At which biaxial strain in the (0001) plane does the band gap of Al2SeS (P-6m2) reach 1.21 eV, within 0.01 eV? Runs with LDA in Quantum ESPRESSO 7.5 answer this. Runs are restricted to -3.6, -2.4, -1.2 and 0 %, and the search is confined to these settings.

At 0 %, the first calculation gives 1.12 eV. The first run used the setting at one end of the range, and its result was too low. Only settings on one side remain, so the next run used -1.2 %, which gave 1.21 eV. This is within the tolerance. The search is complete after two runs.